Screening crystals of three elements for a target Fermi velocity

To find which of 9 crystals of three elements came to a Fermi velocity of 8.47 ×10⁵ m/s, within 0.20 ×10⁵ m/s, candidates were calculated singly in VASP 6.6.1 with HSE06. Before these calculations, all structures had been relaxed with r2SCAN.

Each candidate's mean atomic mass had been known before the search and is given here.

```
candidate  structure  mean atomic mass (u)
TaNbN2         P-3m1                 75.47
AlGaCo2      Heusler                 53.64
Pt2SeS        P4/mmm                125.30
VWB2            Amm2                 64.10
In2TeSe         R-3m                109.05
TiAlN2          R-3m                 25.72
CuPd2Ge      Heusler                 87.25
GaInAs2         R-3m                 83.60
Si2GeC          C2/m                 35.20
```

The choice of candidates followed earlier results for crystals of three elements, in which a higher mean atomic mass mostly came with a higher Fermi velocity.

The search began with VWB2, which gave 6.41 ×10⁵ m/s. Since the value fell short of the target, the next candidate was CuPd2Ge, with a higher mean atomic mass of 87.25 u. Its result was 10.39 ×10⁵ m/s. Drawing a straight line through the previous two results pointed to a mean atomic mass of about 76.08 u. Among those left, TaNbN2 (75.47 u) was closest. Its result was 5.92 ×10⁵ m/s. A straight line through the last two results put the target at a mean atomic mass of about 82.19 u. Of the remaining candidates, GaInAs2 came nearest, at 83.60 u, and it gave 8.51 ×10⁵ m/s. With this result the crystal sought was found, and no further candidates were calculated.